## Dependence of the Fermi velocity of NiSi2 (fluorite) on pressure

The question addressed is at which pressure the Fermi velocity of NiSi2 (fluorite) comes to 6.127 ×10⁵ m/s, within 0.030 ×10⁵ m/s. It is answered with r2SCAN calculations in the unnamed plane-wave code. The available settings are limited to 0, 5, 10, 15 and 20 GPa.

A first run is made at 0 GPa and gives 6.643 ×10⁵ m/s.

The first run was made at one end of the available settings, and its value was too high. Only settings on one side remain, so 5 GPa was run next. It gave 6.502 ×10⁵ m/s.

A linear estimate from the last two runs places the target at about 18.3 GPa. The run is made at 20 GPa, the nearest available setting, and gives 5.948 ×10⁵ m/s.

A straight-line estimate through the last two points gives about 15.2 GPa. The nearest available setting is 15 GPa, and it yields 6.147 ×10⁵ m/s.

The target of 6.127 ×10⁵ m/s is thereby met within the tolerance. No further runs are needed.